Here the task is to find, among 13 crystals that contain nitrogen, a crystal with a mean nearest-neighbour distance of 1.841 Å, within 0.020 Å. The mean nearest-neighbour distance is calculated in CP2K 2026.2 with revPBE+D3(BJ), candidate by candidate.

The candidates and their known mean atomic masses are as follows.

| candidate | structure | mean atomic mass (u) |
|---|---|---|
| InN | wurtzite | 64 |
| Si2GeN4 | P2_1/m | 26 |
| Zn3N2O8 | P2_1/c | 27 |
| ZnSnN2 | P3m1 | 53 |
| Si2PbN4 | Cc | 46 |
| Ga4InN5 | I-4m2 | 46 |
| BN | zinc blende | 12 |
| AlB2P2N | Imm2 | 21 |
| Sr2CN2Cl2 | C2/m | 41 |
| AlN | zinc blende | 20 |
| Ge3N4 | P6_3/m | 39 |
| Sn3N4 | Fd-3m | 59 |
| GaB3SbN3 | Pmm2 | 33 |

For crystals that contain nitrogen, previous results indicate that the mean nearest-neighbour distance is mostly larger where the mean atomic mass is higher. The search uses this to select candidates. First, Ga4InN5 is calculated. Its mean nearest-neighbour distance comes out as 1.983 Å. Too high a result calls for a lower mean atomic mass. The choice falls on GaB3SbN3, whose mean atomic mass is 33 u, and it gives 1.594 Å. A linear estimate from the last two results places the target near a mean atomic mass of 41 u. The closest remaining candidate is Sr2CN2Cl2, at 41 u, which yields 2.143 Å. By a linear estimate, a mean atomic mass of about 37 u should meet the target. Among the remaining crystals, Ge3N4 lies nearest with 39 u. Its result is 1.841 Å. The value of 1.841 Å for Ge3N4 meets the target, and the search ends after four runs.